Our goal here is a mean nearest-neighbour distance of 2.6744 Å for V2Al5 (P4/mbm), within 0.0004 Å. We vary the biaxial strain in the (001) plane and calculate each setting with PBEsol in VASP. The runs are limited to -0.5, 0, +0.5 and +1 %, and nothing in between.

Our first try is at 0 %, and it comes out at 2.6645 Å.

Right now we are too low. Here the physics helps: stretching a crystal usually moves its atoms apart. That points us to +0.5 %, which gives 2.6742 Å.

We now hit 2.6744 Å within the tolerance, which finishes the search after two runs.